We search 14 films that contain oxygen for a crystal with an ionisation energy of 3.504 eV, accepting deviations up to 0.100 eV. Each candidate is calculated separately with WC in SIESTA 5.4.2. The following table lists the mean nearest-neighbour distance of each candidate, as known from earlier calculations.

```
candidate        crystal structure                     film  mean nearest-neighbour distance (Å)
MgZn3O4(10-10)                   –  11 Å, Mg at the surface                                 1.94
Ba2SnO4(001)                I4/mmm                    6.7 Å                                 2.29
Y2O3(0001)                       –   10 Å, Y at the surface                                 2.16
BaO(001)                 rock salt                    5.5 Å                                 2.47
Mg5ZnO6(100)                     –  13 Å, Mg at the surface                                 2.11
Mg3ZnSn2O6(100)                  –  13 Å, Sn at the surface                                 2.10
Ag2O(111)                    Pn-3m                   10.9 Å                                 2.06
Cd2Ag3BiO6(010)               C2/m                    5.1 Å                                 2.09
Y3GaO6(0001)                     –  10 Å, Ga at the surface                                 2.07
YScO3(010)                  P2_1/m                    3.7 Å                                 2.05
LaBO3(010)                       –    8 Å, O at the surface                                 1.58
CrO2(001)                 P4_2/mnm                    5.8 Å                                 1.76
CaO2(010)                     C2/c                    3.5 Å                                 1.74
GeSnO4(100)                   Cmmm                   12.9 Å                                 1.93
```

Among films that contain oxygen, a larger mean nearest-neighbour distance has in earlier results mostly gone together with a lower ionisation energy. The search uses this to decide which candidate to try.

1. The calculation for BaO(001), the first candidate, yields 2.383 eV.
2. The result is below the target, so we continue with Ba2SnO4(001), a candidate with a smaller mean nearest-neighbour distance (2.29 Å), and obtain 3.295 eV.
3. From the last two results on a straight line, the target lies at about 2.25 Å in mean nearest-neighbour distance. The run on Y2O3(0001) (2.16 Å) gives 3.561 eV.

This lies within the tolerance around the target of 3.504 eV, so this crystal is the one sought, found after three runs.